We search 12 crystals of three elements for an effective electron mass of 0.552 mₑ, within 0.030 mₑ. Each candidate needs its own calculation. These use LDA in Quantum ESPRESSO 7.5. These calculations start from structures relaxed with PBEsol. Earlier calculations give the minimum direct gap of every candidate. These values are listed below.

| candidate | minimum direct gap (eV) |
|---|---|
| Sc2AlN3 (C2/m) | 0.8 |
| TiSi2N4 (R3m) | 1.5 |
| AlGa2N3 (Imm2) | 2.5 |
| AlIn2N3 (R3) | 0.6 |
| ScInO3 (Cm) | 2.8 |
| Sc5AlN6 (Cm) | 1.5 |
| ScAl3O6 (R3) | 5.2 |
| Mg3AsP (Pmm2) | 1.1 |
| RbLaSe2 (R-3m) | 2.4 |
| BeSeO4 (I-4) | 4.3 |
| NaAlO2 (P6_3/mmc) | 1.7 |
| YAlO3 (cubic perovskite) | 3.4 |

Among crystals of three elements, a larger minimum direct gap mostly goes with a larger effective electron mass. This is known from earlier results. It guides the choice of candidates.

The first calculation is for Sc2AlN3. It gives 0.273 mₑ. The result is below the target. The next candidate should have a larger minimum direct gap. We take NaAlO2, whose minimum direct gap is 1.7 eV. It gives 0.351 mₑ. Draw a straight line through the last two points. It meets the target at a minimum direct gap of about 4.0 eV. We take BeSeO4, with 4.3 eV, which gives 0.784 mₑ. The last two results give a linear estimate. The target should lie at a minimum direct gap of about 2.9 eV. Among those left, ScInO3 is closest at 2.8 eV. It yields 0.381 mₑ. A straight line through the last two results puts the target at a minimum direct gap of about 3.4 eV. Of the remaining candidates, YAlO3 comes nearest, with 3.4 eV. It gives 0.448 mₑ. Look at the range of minimum direct gap that the search points to. It runs from 3.4 eV to 4.3 eV. This range follows from the results so far and from the rule that guided the search. None of the remaining candidates lies in it. Of all crystals tried in the five runs, YAlO3 came nearest, at 0.448 mₑ. So the search ends without finding the wanted crystal.